At which strain along [11-20] under uniaxial stress does the volume per atom of LiTaO3 (R3c) come to 10.288 Å³, to within 0.009 Å³? This is answered here by PET-MAD-S 1.6+D3(BJ) calculations using UPET. No settings other than -1.5, -0.75, 0, +0.75 and +1.5 % are available for runs.

At 0 %, a value of 10.338 Å³ is obtained. So far the value is too high. It is known that stretching a crystal usually gives it more volume, and the search is therefore moved to -0.75 %, where 10.290 Å³ results. With this result inside the tolerance, the search is complete after two runs.